## Status of the search among crystals that contain tin for a wanted formation energy

The question is which of 12 crystals that contain tin has a formation energy of -0.651 eV/atom, within 0.060 eV/atom. I answer it by calculating the candidates one after another with PBE+U in VASP.

Here are the known values of the volume per atom for the candidates, taken from earlier calculations.

```
candidate   structure  volume per atom (Å³)
K2NiSn2O6      C222_1                 18.98
Li8Eu7Sn10       Cmmm                 27.12
EuGe2SnP3      Pmc2_1                 23.82
GdPd2Sn3         Pbcm                 22.55
KFeSn3O8           Cm                 13.80
Sr3MnSnO6        R-3c                 14.96
Eu2TmSn5         Cmcm                 28.34
LiFeSnO4         Imma                 11.89
Gd3Ge4Sn        P-62c                 23.57
Mn2Sn2O7        Fd-3m                 12.22
MnSnBiO5         C2/m                 15.33
Rb2NiSn2O6     C222_1                 19.71
```

Earlier results for crystals that contain tin show that those with a larger volume per atom mostly have a higher formation energy, and I used this to guide my choice.

Starting with Sr3MnSnO6, I get -2.694 eV/atom for the formation energy. The value is too low. So the next pick is Eu2TmSn5, whose volume per atom is larger, at 28.34 Å³. It gives -0.558 eV/atom. From a linear estimate over the last two runs, the volume per atom should be about 27.76 Å³. The closest remaining candidate is Li8Eu7Sn10 at 27.12 Å³, which gives -0.522 eV/atom. For Li8Eu7Sn10 the value moved the wrong way, contrary to what the rule of thumb suggests. So the volume per atom does not decide everything, and I carry on. Since the result is too high, I moved to EuGe2SnP3, whose volume per atom is smaller at 23.82 Å³. The result is -0.306 eV/atom. Against the rule of thumb, EuGe2SnP3 took the result further from the target. The volume per atom is clearly not the only factor, and the search goes on. Since the result is too high, I moved to Rb2NiSn2O6, whose volume per atom is smaller at 19.71 Å³. The result is -1.728 eV/atom. A straight line through the last two results puts the target at a volume per atom of about 22.82 Å³. Of the remaining candidates, GdPd2Sn3 comes nearest (22.55 Å³), and it gives -0.635 eV/atom. This crystal is the one that matches the target of -0.651 eV/atom, so the search is complete.